Which of these 11 films with (110) faces reaches a surface energy of 0.887 J/m² within 0.060 J/m²? Running them in turn with PBEsol in VASP 6.6.1.

Mean nearest-neighbour distance of the candidates, from earlier calculations:

| candidate | crystal structure | film | mean nearest-neighbour distance (Å) |
|---|---|---|---|
| InP(110) | rock salt | 5.8 Å | 2.682 |
| ZrAlMoN3(110) | I4mm | 6.5 Å | 2.026 |
| Al4CuPt(110) | Cmme | 4.4 Å | 2.524 |
| Ga2NiPt(110) | P4/mmm | 8.5 Å | 2.498 |
| LuSe(110) | rock salt | 3.9 Å | 2.661 |
| CoNiPt(110) | I4mm | 7.4 Å | 2.407 |
| FeRh(110) | CsCl type | 4.2 Å | 2.493 |
| NiCu(110) | CsCl type | 11.8 Å | 2.413 |
| AlFe2Co(110) | P4/mmm | 5.8 Å | 2.393 |
| AlPt(110) | P4/mmm | 18.1 Å | 2.623 |
| Al2Cu(110) | antifluorite | 12.2 Å | 2.479 |

Earlier results on films with (110) faces: as the mean nearest-neighbour distance rises, the surface energy mostly falls. A larger mean nearest-neighbour distance usually means a lower surface energy. This guides which candidate to try. Began with Al4CuPt(110), which gives 1.301 J/m². The value is too high. With a larger mean nearest-neighbour distance of 2.661 Å, LuSe(110) is next and gives 0.993 J/m². Over target, so larger mean nearest-neighbour distance next. Candidate InP(110), mean nearest-neighbour distance 2.682 Å. Result: 0.869 J/m². So this crystal meets the target of 0.887 J/m². Search finished after three runs.